Among 13 crystals that contain nitrogen, the one with a maximum zone-centre phonon frequency without LO shift of 888.46 cm⁻¹, within 30.00 cm⁻¹, is sought. The maximum zone-centre phonon frequency without LO shift is calculated with GFN1-xTB in tblite 0.8.0 for one candidate at a time.

Known values of the mean atomic mass for the candidates are collected in the table below.

<table>
<tr><th>candidate</th><th>structure</th><th>mean atomic mass (u)</th></tr>
<tr><td>Ga3BiN4</td><td>Pm</td><td>59</td></tr>
<tr><td>Al3In2As4N</td><td>R3m</td><td>62</td></tr>
<tr><td>Si5PbN8</td><td>R-3m</td><td>33</td></tr>
<tr><td>Al6GaAs6N</td><td>Imm2</td><td>50</td></tr>
<tr><td>TiSi5N8</td><td>R-3m</td><td>21</td></tr>
<tr><td>Al6As3P2N</td><td>P31m</td><td>39</td></tr>
<tr><td>VN</td><td>NiAs type</td><td>32</td></tr>
<tr><td>Si2GeN4</td><td>Imma</td><td>26</td></tr>
<tr><td>HfTi7N8</td><td>P2/m</td><td>39</td></tr>
<tr><td>InB5As3N3</td><td>Cm</td><td>36</td></tr>
<tr><td>Ti3V2CN4</td><td>R-3m</td><td>31</td></tr>
<tr><td>InB7P4N4</td><td>Pmm2</td><td>23</td></tr>
<tr><td>AlB5P3N3</td><td>Amm2</td><td>18</td></tr>
</table>

In earlier results for crystals that contain nitrogen, the maximum zone-centre phonon frequency without LO shift is mostly lower when the mean atomic mass is higher. The selection of candidates is based on this.

1. For Ti3V2CN4, the first candidate, the calculated maximum zone-centre phonon frequency without LO shift is 514.43 cm⁻¹.
2. A lower mean atomic mass is sought in the next candidate because the last result lies below the target. This leads to AlB5P3N3, with 18 u, which gives 1451.64 cm⁻¹.
3. Drawing a straight line through the last two points, the target should sit near a mean atomic mass of 26 u. Si2GeN4 is nearest among those left, with 26 u, and comes out at 739.84 cm⁻¹.
4. A linear estimate from the last two results places the target near a mean atomic mass of 24 u. The closest remaining candidate is InB7P4N4, at 23 u, which yields 1128.44 cm⁻¹.

The search was ended at this stage. According to the guiding rule and the values computed so far, a mean atomic mass between 23 u and 26 u would be required. None of the untried candidates has a mean atomic mass in that range. The closest value, 739.84 cm⁻¹, was obtained for Si2GeN4.